Using RPBE in SIESTA, we compute the shear modulus of 8 crystals with the cubic perovskite structure one by one until a candidate reaches 12.84 GPa within 3.00 GPa. The table below gives the volume per atom of every candidate from earlier calculations.

```
candidate  volume per atom (Å³)
ZrSnO3                    14.82
SrZrO3                    14.91
SrTiO3                    12.47
ZrGeO3                    14.38
RbCdF3                    18.83
RbHgF3                    20.24
CsCdCl3                   31.44
RbNiF3                    14.72
```

The choice of candidates follows a trend seen in earlier results for crystals with the cubic perovskite structure. In these, a larger volume per atom usually comes with a lower shear modulus. The first candidate is RbCdF3, whose shear modulus comes out at 18.36 GPa. The result lies above the target, which points to RbHgF3 with its larger volume per atom of 20.24 Å³. It yields 16.66 GPa. This is too high, so we turn to a crystal with a larger volume per atom: CsCdCl3, with a volume per atom of 31.44 Å³, gives 13.20 GPa. This crystal fulfils the criterion, which concludes the search.